The target is a lattice parameter a of 3.806 Å for GaInSeS (P-6m2), with a tolerance of 0.007 Å. Runs with PBE+D3(BJ) in VASP 6.6.1 are made at different values of the share of Se replaced by Te until it is met. Calculations are available only at 0, 16.7, 50, 83.3 and 100 %.

The search begins at 100 %, which yields 3.955 Å. The first run used an extreme setting, and its value was too high. Only settings on one side therefore remain. The next run uses 50 %. It gives 3.875 Å.

A straight line through the last two runs reaches the target at about 7 %. The nearest available setting is 0 %, which gives 3.805 Å. The target of 3.806 Å is thus met within the tolerance. The search ends after three runs.